Using PET-OMat-S in UPET 0.3.1, we calculate the density of 11 crystals of space group R-3m that contain sulfur one at a time until one comes to 3.4 g/cm³, within 0.1 g/cm³. For each candidate the mean atomic mass is known in advance, as shown in the following table.

| candidate | mean atomic mass (u) |
|---|---|
| KLaS2 | 61 |
| Sn5Se3S2 | 89 |
| Mg2SeS | 40 |
| CsLaS2 | 84 |
| Co3PtSnS2 | 79 |
| CsLuS2 | 93 |
| NaLaS2 | 57 |
| FeNi2Bi3S8 | 75 |
| RbLaS2 | 72 |
| Sn5Se4S | 94 |
| Sn2SeS | 87 |

In earlier results for crystals of space group R-3m that contain sulfur, candidates with a higher mean atomic mass have mostly had a higher density, which points the search in a useful direction.

Our first choice is Sn5Se4S. Its density is 5.7 g/cm³. Too high. The next candidate, RbLaS2, has a lower mean atomic mass (72 u) and gives 3.8 g/cm³. The linear estimate from the last two results places the target near a mean atomic mass of 67 u. The closest remaining candidate is KLaS2, at 61 u, which yields 3.4 g/cm³. So this crystal is the answer, matching 3.4 g/cm³ closely enough.